Which of 8 indium-doped crystals has a maximum gap near the Fermi level of 2.28 eV, within 0.10 eV? The maximum gap near the Fermi level is computed one candidate at a time with r2SCAN in the unnamed plane-wave code.

Earlier calculations give the distance to the site's neighbours of each candidate:

```
candidate   crystal structure                      defect  mean distance to neighbours (Å)
MgZnSiO4                 Imma  In-doped, cell of 56 atoms                           2.1548
ZnSiO3                    R-3  In-doped, cell of 40 atoms                           2.1006
BiVO4                  I4_1/a  In-doped, cell of 24 atoms                           2.3380
AgGaS2                  I-42d  In-doped, cell of 32 atoms                           2.4644
MgCd2Se3               Cmc2_1  In-doped, cell of 24 atoms                           2.7184
Y2Si2O7                  C2/m  In-doped, cell of 44 atoms                           2.1861
ZnCu2SiSe4             Pmn2_1  In-doped, cell of 32 atoms                           2.7535
BaNi2As2O8                R-3  In-doped, cell of 52 atoms                           2.1462
```

Among indium-doped crystals, those with a larger distance to the site's neighbours have mostly had a smaller maximum gap near the Fermi level in earlier results. That guides which candidate to try. I started with In-doped MgCd2Se3. Its maximum gap near the Fermi level comes out as 1.31 eV. Too low. A smaller distance to the site's neighbours should help, so the next candidate is In-doped AgGaS2, with a distance to the site's neighbours of 2.4644 Å. It gives 1.46 eV. Fell short. Next, In-doped Y2Si2O7, whose distance to the site's neighbours is smaller at 2.1861 Å, gives 4.96 eV. A straight line through the last two results puts the target at a distance to the site's neighbours of about 2.3992 Å. Closest among those left is In-doped BiVO4 (2.3380 Å), which gives 2.24 eV. So this one matches 2.28 eV, and the search ends here.